Our question is simple to state: what biaxial strain in the (001) plane brings the volume per atom of AlCl3 (C2/m) to 22.2 Å³, to within 0.1 Å³? Calculations with PBE+D3 in CP2K 2026.2 will tell us. Runs are available at -2.4, -1.2, 0, +1.2 and +2.4 % and at no other settings.

A first calculation at -2.4 % yields 21.7 Å³. A value that is too low can be corrected with some basic physics: stretching a crystal usually gives it more volume. So we move to 0 %. This gives 22.6 Å³. Drawing a straight line through the last two results, we expect the target near -1.1 %. We run at -1.2 %, the closest setting we can use, and get 22.2 Å³. That is within the tolerance, and no further runs are needed.